The task is to find, among 9 films that contain selenium, a crystal whose electron affinity is 3.60 eV, within 0.05 eV. Each candidate is calculated in turn with LDA as implemented in SIESTA 5.4.2. Prior to these calculations, the structures were relaxed with PBEsol.

Values of the band gap are already available for all candidates from earlier calculations and are summarized in the following table.

```
candidate           crystal structure    film  band gap (eV)
GeSnTeSe(11-20)                   R3m   4.2 Å          0.834
TeSe5(100)                         C2  21.1 Å          0.437
GeSe(11-20)                       R3m  21.5 Å          0.463
MgCdSe2(11-20)                   P3m1   6.4 Å          2.247
Zn4HgTe2Se3(11-20)                R3m   4.2 Å          2.430
BaTiAg2Se4(001)                  I222   8.4 Å          1.082
InAgSeS(11-20)                    R3m   3.8 Å          2.674
Pb2SeS(110)                    P4/mmm  12.0 Å          0.951
TlCuSe2(110)                    I-42d   6.2 Å          0.324
```

In films that contain selenium, as earlier results show, those with a larger band gap mostly have a smaller electron affinity. The search is directed accordingly.

The search begins with Pb2SeS(110). Its electron affinity is 3.71 eV. Since the result is too high, the next candidate should have a larger band gap. We choose BaTiAg2Se4(001), with 1.082 eV, and obtain 4.53 eV. With BaTiAg2Se4(001), the value moves away from the target rather than toward it, showing that the band gap is not the only factor. The search goes on. With the result above the target, we continue with InAgSeS(11-20), whose band gap is larger at 2.674 eV. It gives 3.57 eV. The search thus ends with this crystal, which meets the target within the tolerance.